Matching a target formation energy within crystals of space group Imm2 that contain nitrogen

Goal: among 12 crystals of space group Imm2 that contain nitrogen, find one whose formation energy is -1.29 eV/atom, allowing 0.04 eV/atom either way. We run MACE-MPA-0 in MACE for one candidate at a time.

Here is the volume per atom of each candidate, taken from earlier calculations.

| candidate | volume per atom (Å³) |
|---|---|
| Ga2InN3 | 12.958 |
| YScAlN3 | 11.719 |
| TiMo3N2 | 12.110 |
| YScBN3 | 11.812 |
| Ti2NbCN2 | 10.065 |
| In5P3N2 | 21.744 |
| Hf3Sn3N8 | 13.350 |
| TiTaN2 | 10.344 |
| YScGaN3 | 12.099 |
| Hf3Si3N8 | 11.785 |
| Ta3WN4 | 10.610 |
| TiMo3CN | 12.319 |

Earlier results for crystals of space group Imm2 that contain nitrogen show that those with a larger volume per atom mostly have a higher formation energy. We use that to pick the next candidate.

Starting with Ta3WN4, we get -0.87 eV/atom. To bring the value down, we choose a crystal with a smaller volume per atom, namely Ti2NbCN2 (10.065 Å³). The result is -1.30 eV/atom. This one is close enough to -1.29 eV/atom: Ti2NbCN2 gives -1.30 eV/atom. That makes two runs altogether.